There are 13 crystals of three elements to choose from. We look for one with a band gap of 7.4 eV, within 0.2 eV. The band gap is calculated with LC-ωPBE in VASP, one candidate at a time. Before these calculations, all structures were relaxed with r2SCAN. The table below lists the candidates with their known mean atomic mass.

| candidate | structure | mean atomic mass (u) |
|---|---|---|
| MgAl2Se4 | I-42m | 56 |
| AlBN2 | Pmn2_1 | 16 |
| HfSi3C4 | Amm2 | 39 |
| BaMg3O4 | Pm-3m | 34 |
| TiSi3C4 | Amm2 | 23 |
| ZnHg3Te4 | P-43m | 147 |
| Cu2SiSe3 | Cc | 65 |
| GaAlN2 | Pmn2_1 | 31 |
| ZrSiO4 | I4_1/amd | 31 |
| Zn3HgTe4 | P-43m | 113 |
| LiGaC | half-Heusler | 30 |
| BaMgO2 | P4/mmm | 48 |
| Zn2TeS | R3m | 73 |

Among crystals of three elements, a higher mean atomic mass mostly goes with a smaller band gap. This is known from earlier results. It guides the choice of candidates. The first calculation is for LiGaC. It gives 6.1 eV. The last result is too low. We therefore try AlBN2, whose mean atomic mass of 16 u is lower. This gives 11.1 eV. By a straight line through the last two results, we need a mean atomic mass of about 26 u. TiSi3C4 has 23 u, the nearest value left. Its result is 7.4 eV. This crystal meets the tolerance. The search ends after three runs.